At which strain along [100] under uniaxial stress does the minimum direct gap of In2PBr (Pmn2_1) reach 0.684 eV, within 0.020 eV? We answer this with calculations using PBE+D3 in CP2K 2026.2. These calculations start from structures relaxed with PBE+D3(BJ). The calculations can be done only at -1.5, 0, +1.5 and +3 %.

We start at 0 %. The result is 0.916 eV.

The result is above the target. We do not yet know the direction. A second run at +1.5 % gives 0.795 eV.

Draw a straight line through the last two results. It meets the target near +2.9 %. The closest setting we can use is +3 %, which gives 0.689 eV.

The value lies within the tolerance. We stop after three runs.